The aim is to determine the biaxial strain in the (001) plane for which V3C2F (P-4m2) attains a maximum atomic spin moment of 0.55 μB, within a tolerance of 0.02 μB. The calculations are carried out in GPAW with PBE. Calculations are available only at the following settings: -2.4, -1.2, 0, +1.2 and +2.4 %.

Starting at +1.2 %, the value obtained is 0.69 μB. Being too high, this value calls for a second run, since the direction cannot be inferred from one point. At 0 % the result is 0.64 μB. Linear estimation from the two latest results suggests a setting of about -2.2 %. The nearest one available, -2.4 %, returns 0.52 μB. With the target enclosed by the runs at -2.4 % and 0 %, the following calculation is made at the intermediate setting -1.2 %, giving 0.60 μB. Between the neighbouring settings -2.4 % and -1.2 % the result passes the target of 0.55 μB, but neither setting comes within the tolerance. The setting -2.4 % gives the closest value, 0.52 μB. Interpolating linearly, the target would be reached at roughly -1.9 %.

A complete list of the runs, arranged in the order in which they were made, is given in the table below.

| strain (%) | max. spin moment of an atom (μB) |
|---|---|
| 1.2 | 0.69 |
| 0 | 0.64 |
| -2.4 | 0.52 |
| -1.2 | 0.60 |